**The biaxial strain in the (0001) plane that gives W4SeS7 (P3m1) a chosen density**

This entry records a search for the biaxial strain in the (0001) plane at which W4SeS7 (P3m1) attains a density of 8.10 g/cm³ to within 0.01 g/cm³, using PBE+D3(BJ) in VASP 6.6.1. Calculations for this entry are available only at -1, -0.5, 0, +0.5 and +1 %.

The opening run is made at 0 % and comes out at 8.12 g/cm³. So far the result is too high. It is known that stretching a crystal usually lowers its density, so +0.5 % is the natural next step, and it gives 8.05 g/cm³. Between the neighbouring settings 0 % and +0.5 % the result passes the target of 8.10 g/cm³, but neither of them lands within the tolerance. The best available is 0 %, which gives 8.12 g/cm³, and a straight line drawn between the two results meets the target at about +0.14 %.